Using MACE-MPA-0 in MACE, candidates among 13 crystals of space group Pm are calculated one by one until one has a Debye temperature within 10.00 K of 465.10 K.

Given data: the volume per atom of every candidate, taken from earlier calculations.

\begin{tabular}{lr}
\hline
candidate & volume per atom (Å³) \\
\hline
SrHfZnCd3Sb4 & 26.848 \\
Ga2B2Sb3As & 22.350 \\
Al4CoNiPt2 & 13.467 \\
Hf2TiNiSi4 & 15.213 \\
Co2NiPdGe4 & 14.072 \\
Mg3Cu5O8 & 11.885 \\
CdSiH2O4 & 8.617 \\
WGeO5 & 11.986 \\
NiPt3Si3Ge & 14.886 \\
Ni3RuSi2Ge2 & 13.340 \\
CoNiPt2Si4 & 13.553 \\
Si4Ge3Sn2Pb2C5 & 17.734 \\
Ga2In2Sb3As & 31.505 \\
\hline
\end{tabular}

Guide for the choice: in earlier results for crystals of space group Pm, the Debye temperature is mostly lower where the volume per atom is larger.

Candidate one, Si4Ge3Sn2Pb2C5, has a Debye temperature of 280.09 K. Too low. Next is CdSiH2O4, chosen for its smaller volume per atom of 8.617 Å³, and it gives 581.93 K. Drawing a straight line through the last two results gives a volume per atom of about 12.146 Å³ for the target. Next, then, is WGeO5 (11.986 Å³), with 462.77 K. Here the crystal meets the target of 465.10 K, and no further candidates need checking.